The task is to find, among 11 crystals of four elements, one with a volume per atom of 24.86 Å³, give or take 0.50 Å³. Each candidate is calculated in turn with MACE-MPA-0 in MACE. Before any calculation, the mean atomic mass of every candidate is at hand:

```
candidate   structure  mean atomic mass (u)
Ga2In3AsP4        R3m                 68.27
ScHg2SbO6       Fm-3m                 66.39
Sr2NiWO6         I4/m                 51.38
BaSc2SnO6          R3                 44.19
Sc2CuAgS4         I-4                 48.70
Hg3TeSeS         P3m1                140.07
Sr2NbGaO6       Fm-3m                 43.39
Ca3CdC4O12        P-1                 23.63
AlFeCoNi         P4mm                 50.11
CeLu2YO6          R32                 67.50
Sc2In3B3N8         Pm                 36.18
```

Past calculations on crystals of four elements point to a trend. A higher mean atomic mass mostly comes with a larger volume per atom. This guides the choice of candidates.

The first calculation is for AlFeCoNi. It yields 11.85 Å³. That is too low, so the next candidate should have a higher mean atomic mass. The choice is Ga2In3AsP4, whose mean atomic mass is 68.27 u. It gives 24.98 Å³. It lies within the tolerance, so this is the crystal that was sought. The search took two runs.